The question is at which biaxial strain in the (001) plane the maximum lasting d-shell moment of Co7Pt (Fm-3m) reaches 0.995 μB, within 0.010 μB. We answer it with PBEsol+DMFT calculations in w2dynamics. We took the structures as relaxed with PBEsol and then ran the calculations on them. The calculations assume a paramagnet at 600 K. Runs exist for 0, +1, +2 and +3 %. Those are the only settings we can pick from.

Our first setting is 0 %, and it gives 0.924 μB. So the opening run was at the edge of the range, and it gave too low a value. There is no room to go further out, which means every remaining candidate is on one side. We take +1 % next and get 0.993 μB. That is within the tolerance, so the search ends here, after two runs.